The search concerned 10 crystals of space group P-6m2 that contain selenium. A density of 5.807 g/cm³, with a tolerance of 0.100 g/cm³, was to be found, and the candidates were calculated one at a time at the PBEsol level with GPAW.

The table below gives the previously known mean atomic mass of each candidate.

| candidate | mean atomic mass (u) |
|---|---|
| Sc2BeP2Se | 40.0 |
| CsLaTi2Se6 | 84.1 |
| CsLaHf2Se6 | 110.3 |
| CsLaZr2Se6 | 92.8 |
| Mg4Te3Se | 69.9 |
| TaPbSe2 | 136.5 |
| Zr4SeC2S | 62.5 |
| Ni2SeS | 57.1 |
| Mn4Te3Se | 85.2 |
| TaNbIn2Se4 | 102.4 |

Earlier results for crystals of space group P-6m2 that contain selenium show that those with a higher mean atomic mass mostly have a higher density. This is used to guide the choice of candidates. The search was started with TaNbIn2Se4. Its density was found to be 7.443 g/cm³. Since the last result was too high, a candidate with a lower mean atomic mass was taken. For Mg4Te3Se (69.9 u), 4.763 g/cm³ was obtained. A linear estimate from the last two results indicated a mean atomic mass of about 82.6 u. The nearest remaining candidate, CsLaTi2Se6 (84.1 u), yielded 5.834 g/cm³. The target of 5.807 g/cm³ is thus met within the tolerance, and the search is concluded after three runs.